Target: a lattice parameter c of 7.99 Å for BaSn2PbO6 (P4/mmm), within 0.01 Å, set by pressure. Runs use PBEsol in VASP 6.6.1. Calculations are available only at 0, 5, 10 and 15 GPa.

A first run at 0 GPa yields 8.20 Å. So far the value is too high, and pressure usually shortens the lattice parameters. This points to 10 GPa, which gives 8.05 Å.

A straight line through the last two runs reaches the target at about 14.0 GPa. The nearest available setting, 15 GPa, gives 7.99 Å. The target 7.99 Å is met within the tolerance, which ends the search after three runs.